**Density of states near the Fermi level of TiCo6Ge6 (P6/mmm) as a function of share of Ge replaced by Si**

This section determines the share of Ge replaced by Si at which the density of states near the Fermi level of TiCo6Ge6 (P6/mmm) reaches 0.701 states/eV per atom, within 0.008 states/eV per atom, using PBE calculations in CP2K. Runs can be carried out at 0, 33.3, 50, 83.3 and 100 %, and at no other setting.

The opening run is made at 0 % and gives 0.838 states/eV per atom. The value from the first run, made at the end of the available range, is too high. The search accordingly moves to the settings that remain on one side, beginning with 50 %, which gives 0.751 states/eV per atom. The last two runs, joined by a straight line, point to roughly 79 %. At 83.3 %, the closest setting that can be used, the result is 0.700 states/eV per atom. This is within the tolerance, and the search ends after three runs.